**Targeting a specified mean nearest-neighbour distance in GeSnTe2 (P4/mmm) through control of biaxial strain in the (100) plane**

This search seeks the biaxial strain in the (100) plane for which GeSnTe2 (P4/mmm) has a mean nearest-neighbour distance of 3.0752 Å, with a tolerance of 0.0020 Å. Each run is a PET-OMat-S calculation performed in UPET. Calculations are available only at the following settings: -1, 0, +1 and +2 %.

The initial setting is 0 %. This gives 3.1071 Å.

The result up to this point is too high. Given that stretching a crystal usually moves its atoms apart, the setting -1 % is examined next. It gives 3.0763 Å.

This value satisfies the tolerance, and the search therefore ends.